We seek the share of N replaced by C at which Si2GeN4 (Pm) has a gap between filled and empty levels of 0.080 eV, to within 0.200 eV, and we use PBEsol in VASP to find it. We can run the calculation only at 0, 4.17, 6.25 and 12.5 %.

We begin at 0 % and obtain 3.634 eV. An extreme setting starts the search, and its result exceeds the target. This leaves candidates on one side only. Among them, 6.25 % comes next and gives 0.414 eV.

We continue in the same direction, since the last step does not go far enough, and run at 12.5 %. This gives 0.000 eV. The result is close enough to the target of 0.080 eV, so no further run is needed.